Calculations with PBE in GPAW are made, candidate by candidate, to find which of 10 crystals that contain cobalt reaches a maximum zone-centre phonon frequency without LO shift of 171.5 cm⁻¹ within 6.0 cm⁻¹.

For each candidate, the volume per atom has been obtained in earlier calculations. The values are as follows.

```
candidate            volume per atom (Å³)
FeCo3 (Cu3Au type)                   11.2
CoNiSn2 (P4/mmm)                     15.9
V2Co (antifluorite)                  14.3
CoRuSiGe (P4mm)                      12.6
TiCo2Hg (Heusler)                    14.0
NbMnAlCo (F-43m)                     13.2
CoCu2Ag (P4/mmm)                     13.3
CoNiSi4 (P4/mmm)                     13.1
CoCu2 (fluorite)                     14.2
TiCoPtMo (F-43m)                     14.2
```

Among crystals that contain cobalt, a larger volume per atom has mostly gone with a lower maximum zone-centre phonon frequency without LO shift in earlier results. The choice of candidate is guided by this.

1. For TiCoPtMo, the first candidate, a maximum zone-centre phonon frequency without LO shift of 227.4 cm⁻¹ is obtained.
2. With the result too high, CoNiSn2 is calculated next, as its volume per atom of 15.9 Å³ is larger. The value obtained is 167.4 cm⁻¹.

The target of 171.5 cm⁻¹ is met, so this is the crystal that was looked for.